Using r2SCAN in VASP 6.6.1, we search 11 crystals that contain gallium for one with a band gap of 1.174 eV, allowing a deviation of 0.100 eV. Candidates are calculated one at a time. The structures used here come from an earlier relaxation with PBEsol, not with the method of the present calculations.

The table below lists the mean atomic mass of each candidate, which is already known.

| candidate | structure | mean atomic mass (u) |
|---|---|---|
| AlGaInAs2P | Cc | 65 |
| TaGaP | P-62m | 94 |
| Ga2S3 | R-3c | 47 |
| AlGa3Sb4 | Cm | 90 |
| ScGa2BN4 | Pm | 31 |
| Ga4Sb3As | R3m | 90 |
| YGaN2 | I-42d | 47 |
| GaInN2 | I-42d | 53 |
| Ga2InBi3 | P-3m1 | 147 |
| Al2Ga2Sb3P | Pm | 74 |
| MgZnAl3GaO8 | R3m | 26 |

We can narrow the search with a trend seen in earlier results for crystals that contain gallium: those with a higher mean atomic mass mostly have a smaller band gap.

First, we calculate Al2Ga2Sb3P. The result is 0.000 eV. Too low. The next choice is Ga2S3, with a lower mean atomic mass of 47 u, and it yields 1.158 eV. This result meets the tolerance, so this crystal is the one we wanted.